We calculate the minimum direct gap of 11 crystals of three elements one after another, with r2SCAN+rVV10 in VASP, until one lands within 0.2 eV of 1.3 eV. Structure relaxation precedes these calculations and uses PBEsol.

The table gives the known mean atomic mass of each candidate.

```
candidate,structure,mean atomic mass (u)
YTaO4,I4_1/a,55.6
ScIn3O6,P-3m1,48.5
AlBN2,R3m,16.5
LaN3O6,R3m,27.7
GaInP2,P-4m2,61.6
HfSnTe4,I-4,134.6
SnSiO4,I4_1md,35.1
LaAlO3,Imma,42.8
ZrHfO4,R-3m,55.6
Ca3In2As4,Pnnm,72.2
MgSO4,Cmcm,20.1
```

In crystals of three elements, a higher mean atomic mass usually comes with a smaller minimum direct gap, according to earlier results. The search relies on this.

The first calculation treats HfSnTe4 and yields 0.7 eV.

Since the value is too low, we choose Ca3In2As4, whose mean atomic mass is lower at 72.2 u. Its result is 0.6 eV.

For Ca3In2As4, the value moves the wrong way. The mean atomic mass alone does not settle the outcome. Since the value is too low, we choose GaInP2, whose mean atomic mass is lower at 61.6 u. Its result is 1.4 eV.

The search stops at GaInP2: its value of 1.4 eV meets the target.